This section looks at the film height of AlGa2In3Se6 (single layer). We look for the biaxial strain in its plane where it equals 5.01 Å, within 0.01 Å. All runs use PBEsol in VASP 6.6.1. Only the following settings are possible for the runs: 0, +1.2, +2.4 and +4.8 %.

The first result, at 0 %, is 5.11 Å. The search started at one end of the range, and the result was too high. That leaves only the settings on one side. I chose +2.4 % for the next run. The result was 5.01 Å. This result is within the tolerance. The search took two runs in total.